Which of these 12 crystals that contain germanium has a mean nearest-neighbour distance of 1.7127 Å, within 0.0200 Å? We find out by calculating mean nearest-neighbour distance for one candidate after another with PBEsol in Quantum ESPRESSO.

We already have the mean atomic mass for every candidate, listed below.

```
candidate	structure	mean atomic mass (u)
ZrSiGe4N8	R3m	37.28
NiPd2PtSi3Ge	Pm	77.94
SrSiGePbO6	Pmmm	49.15
Y2SiGeO7	Cm	35.50
LiGePO4	I-4	24.93
Sr2GePbO6	Fm-3m	55.11
Ge3N2	R3m	49.18
Zn4SiGeO8	I-4	35.02
RuGe	CsCl type	86.85
Zr4GeO10	I4/mmm	39.83
CdGeN2	I-42d	53.26
Y2Re4SiGeC2	Amm2	104.74
```

Earlier results for crystals that contain germanium show that those with a higher mean atomic mass mostly have a larger mean nearest-neighbour distance. We can use that to guide the choice.

Our first calculation is for Y2Re4SiGeC2, and it gives 2.1964 Å.

Since the result is above the target, we pick Sr2GePbO6 with its lower mean atomic mass of 55.11 u. That gives 2.1022 Å.

Too high. Next is LiGePO4, whose mean atomic mass is lower at 24.93 u, and it gives 1.7119 Å.

That's within the tolerance of the target, so we have found our crystal.